### ScN (rock salt): density against share of Sc replaced by In

We search for the share of Sc replaced by In that brings the density of ScN (rock salt) to 4.33 g/cm³. The tolerance is 0.20 g/cm³. All runs use PBEsol in Quantum ESPRESSO. Runs are possible only at 0, 25, 50, 75 and 100 %.

A run at 50 % comes first. It gives 6.56 g/cm³. This lies above the target. A second run at 75 % should show which way to go. It yields 7.58 g/cm³.

The last change made things worse. We switch to the other side and try 0 %. There the value is 4.40 g/cm³. The tolerance is met, so the search ends. It took three runs in total.

All runs described above are listed here in order.

| share replaced (%) | density (g/cm³) |
|---|---|
| 50 | 6.56 |
| 75 | 7.58 |
| 0 | 4.40 |